For ZrPb2 (P2_1/m), which share of Zr replaced by Hf gives a lattice parameter c of 8.221 Å, to within 0.008 Å? Calculations with PET-OMAD-S, run in UPET 0.3.1, will tell us. The runs are restricted to 0, 25, 50, 75 and 100 %, and no other settings can be used.

We start at 0 %, which gives 8.241 Å. At the extreme setting the value is too high. With no setting further out to try, the search has to continue on the opposite side, and 50 % is the next candidate. Its result is 8.154 Å.

The target lies between the results at 0 % and 50 %, so the next run is at 25 %, between the two. It gives 8.199 Å. Between 0 % and 25 % the result passes through 8.221 Å, but neither setting gives a value within the tolerance. The nearer one is 0 %, with 8.241 Å. On a straight line between the two results, the target would sit at approximately 12 %.